At what strain along [111] under uniaxial stress is the transverse strain of SiO2 (Fd-3m) equal to 0.51 %, within 0.07 %? LDA calculations in SIESTA give the answer. The available settings are -2.4, -1.2, +1.2 and +2.4 %, and no others can be run.

First run: +2.4 %, result −0.63 %. The current value is too low. It is known that a crystal that is stretched in one direction usually shrinks across it. This points to +1.2 %, and the run there gives −0.31 %.

A straight line through the two latest runs points to about −1.9 %. The run at −2.4 %, closest to it, gives 0.66 %. The target sits between the runs at −2.4 % and +1.2 %, so the next run is at −1.2 %, with 0.33 %. No setting meets the target. −2.4 % and −1.2 % are neighbours, and the target lies between their results, but neither is within the tolerance. The closest is −2.4 %, with 0.66 %. A straight line between the two results reaches 0.51 % at about −1.9 %.